### Selecting from crystals of three elements by band gap

The question is which of 10 crystals of three elements has a band gap of 1.2 eV. A tolerance of 0.2 eV is allowed. Each candidate is calculated one at a time with vdW-DF-cx in SIESTA. The structures used here come from a relaxation with LDA.

The mean atomic mass is known for all candidates. The table gives it.

| candidate | mean atomic mass (u) |
|---|---|
| YAl5N6 (R3) | 25.7 |
| InNi4Sb (P-6m2) | 78.6 |
| Sc3GaO6 (R-3) | 30.1 |
| Al5GaN6 (R3) | 24.1 |
| FeNi2Pt (Pmmm) | 92.1 |
| Ge6SnPb (P3m1) | 95.2 |
| LaAgI4 (Pmc2_1) | 125.7 |
| Ba3HfO5 (I4/mcm) | 74.5 |
| AgPtMo2 (Pmm2) | 123.7 |
| TaNbN2 (P-6m2) | 75.5 |

We limit the rule to crystals of three elements. For these, earlier results show that a higher mean atomic mass mostly means a smaller band gap. The next candidate is chosen accordingly.

The first candidate is TaNbN2. Its band gap comes out as 0.0 eV. The result lies below the target. So we move to a lower mean atomic mass. Sc3GaO6, with 30.1 u, gives 4.3 eV. A straight line through the last two results puts the target at a mean atomic mass of about 62.8 u. Among those left, Ba3HfO5 comes nearest, at 74.5 u. It gives 2.7 eV. The search is complete, with no crystal found. The bounds on the mean atomic mass are 74.5 u and 75.5 u. They come from the results so far together with the guiding rule. Every untried candidate lies outside them. The closest result belongs to TaNbN2, at 0.0 eV.